Screening point defects in crystals that contain niobium by change in volume per atom

To find which of 16 point defects in crystals that contain niobium reaches a change in volume per atom of −1.4 % within 0.3 %, calculations with r2SCAN+D3(BJ) in VASP are made candidate by candidate.

Earlier calculations provide the distance to the site's neighbours for every candidate, as collected in the following table.

| candidate | crystal structure | defect | mean distance to neighbours (Å) |
|---|---|---|---|
| NbS2 | P6_3/mmc | 25% P | 2.35 |
| NbCl3O | P-42_1m | 25% N | 1.97 |
| NbWSe4 | P-6m2 | Cl-doped, cell of 24 atoms | 2.50 |
| NbSn2Se3S3 | P3m1 | Te-doped, cell of 36 atoms | 2.82 |
| NbSe2 | CdI2 type | 25% Bi | 2.81 |
| NbMoSe4 | P-6m2 | Bi-doped, cell of 24 atoms | 2.77 |
| NbBr4 | C2/m | 12.5% Te | 2.67 |
| NbWS4 | P-6m2 | Fe-doped, cell of 24 atoms | 2.32 |
| Nb2W2SeS7 | P3m1 | 4.76% Sb | 2.92 |
| TiNbSe | P4/nmm | Te-doped, cell of 24 atoms | 2.80 |
| NbMoSe3S | P3m1 | P-doped, cell of 24 atoms | 2.43 |
| NbWSe2S2 | P-6m2 | F-doped, cell of 24 atoms | 2.29 |
| NbWSe3S | P3m1 | Mo-doped, cell of 24 atoms | 2.54 |
| NbW3Se6S2 | P3m1 | Te-doped, cell of 36 atoms | 2.70 |
| NbI2O | C2 | 25% Ta | 1.94 |
| Nb4Se3S5 | P3m1 | 6.67% Cl | 2.57 |

For point defects in crystals that contain niobium, earlier results indicate that the change in volume per atom is mostly larger where the distance to the site's neighbours is larger. The search uses this as a guide.

The first candidate is NbBr4 with 12.5% Te, and its change in volume per atom comes out as 3.2 %. Too high a result calls for a smaller distance to the site's neighbours, and F-doped NbWSe2S2, with 2.29 Å, gives −1.3 %. Since this is within the tolerance of the target value, this crystal is the one that was looked for, found after two runs.